# Selecting from crystals of three elements on the basis of effective electron mass

Here 12 crystals of three elements are searched for an effective electron mass of 0.265 mₑ, within 0.030 mₑ, with one candidate at a time calculated by optB88-vdW in CP2K. The structures used here had been relaxed beforehand with r2SCAN.

Earlier calculations provide the minimum direct gap for every candidate, as collected in the following table.

| candidate | structure | minimum direct gap (eV) |
|---|---|---|
| SnSiO4 | P-42_1m | 2.253 |
| BaTeF6 | Fdd2 | 5.288 |
| Ga2InP3 | P3m1 | 0.814 |
| GeSnO4 | P-42_1m | 1.180 |
| HfSn3O8 | Cmmm | 1.955 |
| Mg4Zn3O7 | R-3m | 2.073 |
| Sc4InN5 | I4/m | 1.492 |
| CdSnO2 | P2_1/m | 1.150 |
| GeC3O8 | C2 | 4.451 |
| ZnCd4Te5 | R3m | 0.644 |
| Al3In2P5 | R3m | 1.507 |
| AlGa4As5 | R3m | 0.543 |

For crystals of three elements, earlier results indicate that the effective electron mass is mostly larger where the minimum direct gap is larger. The search uses this as a guide.

First comes Mg4Zn3O7, with an effective electron mass of 0.342 mₑ. With the result above the target, HfSn3O8 is chosen for its smaller minimum direct gap of 1.955 eV. It gives 0.273 mₑ. Since this is within the tolerance of the target value, this crystal is the one that was looked for, found after two runs.